At what strain along [0001] under uniaxial stress does the density of Ge3Sn (P3m1) come to 5.289 g/cm³ within 0.002 g/cm³? I determined this with GFN1-xTB calculations in tblite. The available runs cover -2.4, -1.2, 0, +1.2 and +2.4 % and nothing in between.

Starting at 0 %, I obtain 5.321 g/cm³. With the value too high, I used what is known from physics: stretching a crystal usually lowers its density. That pointed me to +2.4 %, and the run gave 5.288 g/cm³. This lies close enough to the target of 5.289 g/cm³, and I stopped after two runs.